Among 9 crystals that contain lead, you look for a bulk modulus of 21 GPa, with a tolerance of 1 GPa. The calculations run one by one in UPET with PET-OMAD-S. The following table shows, for each candidate, the mean nearest-neighbour distance that earlier calculations report.

| candidate | structure | mean nearest-neighbour distance (Å) |
|---|---|---|
| CaPbF4 | P4/mmm | 2.4106 |
| Ti2CdPb | I4/mmm | 2.8953 |
| Pb6Te2Se3S | Pm | 3.0492 |
| MgSnPb4Se4S2 | P2/m | 2.8837 |
| CsPbBr3 | cubic perovskite | 3.1797 |
| ZnPb2Te3 | P-3m1 | 3.0358 |
| CdPbAs2 | Aem2 | 2.6367 |
| SiSnPbC | Pmm2 | 2.3591 |
| Pb4SeS3 | Pm-3m | 2.9787 |

Among crystals that contain lead, those with a larger mean nearest-neighbour distance mostly have a lower bulk modulus in earlier results, and this guides our choice.

1. You start with Pb4SeS3, which gives 53 GPa.
2. That is too high, so the next candidate has a larger mean nearest-neighbour distance: Pb6Te2Se3S, with 3.0492 Å. It gives 47 GPa.
3. Since the value exceeds the target, CsPbBr3 comes next, with a larger mean nearest-neighbour distance of 3.1797 Å. It gives 20 GPa.

The value is close enough to 21 GPa, so this crystal is the answer.